# Finding the biaxial strain in the (001) plane that gives WMoSe2S2 (Pm) a target band gap

At which biaxial strain in the (001) plane does the band gap of WMoSe2S2 (Pm) reach 0.834 eV, within 0.008 eV? You answer this with revPBE calculations in PySCF. The crystal structures were relaxed with PBE+D3(BJ) before these calculations. You can run the calculation only at -4.5, -3, -1.5 and 0 %.

At 0 %, the first calculation yields 0.794 eV.

Since the first run sits at an end of the available range and falls short of the target, the search continues on the one side that is left. The next run uses −1.5 % and gives 0.834 eV. This lies within the tolerance, so the search stops.